Setting pressure for a target minimum direct gap in SiGeO4 (P2_1)

This entry seeks the pressure at which SiGeO4 (P2_1) has a minimum direct gap of 6.574 eV. A deviation of 0.005 eV is accepted. The runs use HSE06@PBE in GPAW 26.7.0. Relaxation of the structures was done separately, with r2SCAN. Each run must use one of the settings 0, 2, 4 and 8 GPa.

Starting at 0 GPa gives a value of 6.479 eV. The first setting tried was the outermost one available. The value it produced was too low. Only one direction is left open. The next run uses 2 GPa and returns 6.531 eV. By a linear estimate, the target lies near 3.7 GPa. The next run uses 4 GPa, which is nearest. It gives 6.558 eV. The direction was right, the step too short. A run at 8 GPa goes further. The result is 6.577 eV. This is close enough to the target. No further runs are needed.